Among 11 crystals of four elements, we search for one with an effective electron mass of 0.677 mₑ within 0.070 mₑ, calculating each candidate separately with PBE in VASP 6.6.1. Before these calculations, the structures were relaxed with a different method, r2SCAN. Earlier calculations give the following values of band gap for the candidates.

| candidate | structure | band gap (eV) |
|---|---|---|
| ZnCdSnO3 | Pmm2 | 0.5 |
| RbKNb2O6 | P4/mmm | 1.5 |
| Ba3HfTi2O9 | P-3m1 | 2.2 |
| LuScSi2O7 | C2 | 4.7 |
| CsInMoS4 | F-43m | 1.0 |
| TiZnCu2Se4 | I-42m | 0.4 |
| GeSnTeSe | R3m | 0.4 |
| Sr2VInO6 | Fm-3m | 1.6 |
| MgCdSnO3 | Pmm2 | 0.6 |
| Ba2HfTiO6 | P4/mmm | 2.3 |
| Li5PS4Cl2 | Amm2 | 2.8 |

Among crystals of four elements, a larger band gap has mostly come with a larger effective electron mass in earlier results. The search used this to decide which candidate to try.

RbKNb2O6 is calculated first, with a result of 0.373 mₑ.

The result is below the target, so we choose a crystal with a larger band gap, namely Ba3HfTi2O9 (2.2 eV). It gives 0.658 mₑ.

The result matches the target of 0.677 mₑ within the tolerance, so this crystal is the one sought.